**Thickness of a film with (10-10) faces required for a target minimum direct gap of InP (wurtzite)**

The thickness of a film with (10-10) faces is sought at which InP (wurtzite) has a minimum direct gap of 0.87 eV within 0.04 eV. Each run is a PBE calculation in GPAW 26.7.0. The accessible settings are limited to 3.6, 7.3, 10.9 and 14.6 Å.

The first run, at 10.9 Å, gives 0.97 eV. Since the result is too high and the direction is not yet known, a second run at 7.3 Å follows, giving 1.17 eV.

Wrong direction. The next run, on the other side at 14.6 Å, gives 0.85 eV. The target 0.87 eV is met within the tolerance, which ends the search after three runs.